The aim was to find which of 13 crystals that contain bromine has a mean nearest-neighbour distance of 2.7494 Å to within 0.0500 Å. Candidates were calculated one after another with SIESTA 5.4.2 at the PBEsol level. The mean atomic mass of each candidate, which is already known, is listed in the following table.

| candidate | mean atomic mass (u) |
|---|---|
| TlBr (CsCl type) | 142 |
| Mg2SnPBr3 (P4/mmm) | 63 |
| Na4Li2CdBr8 (I4/mmm) | 57 |
| Y2PBr3 (P4/mmm) | 75 |
| Li8H6BrClO6 (Pm) | 12 |
| Cs2IBrO6 (Cm) | 57 |
| Cs2AgSbBr6 (Fm-3m) | 97 |
| TlSbPBr (R3m) | 109 |
| KBr (CsCl type) | 60 |
| Li4BrCl3 (Pm-3m) | 27 |
| Na2CuPbBr6 (Fm-3m) | 80 |
| RbPbBr3 (cubic perovskite) | 106 |
| Bi4PBrO4 (C2/m) | 101 |

The choice of the next candidate was based on earlier results for crystals that contain bromine, according to which a higher mean atomic mass is mostly accompanied by a larger mean nearest-neighbour distance.

1. For Na2CuPbBr6, the first candidate, the mean nearest-neighbour distance was calculated as 2.8362 Å.
2. As the value was too high, Y2PBr3 was taken next because of its lower mean atomic mass of 75 u. A value of 2.7604 Å was obtained.

Agreement within the tolerance was thereby obtained, and the search among the crystals was ended after two runs.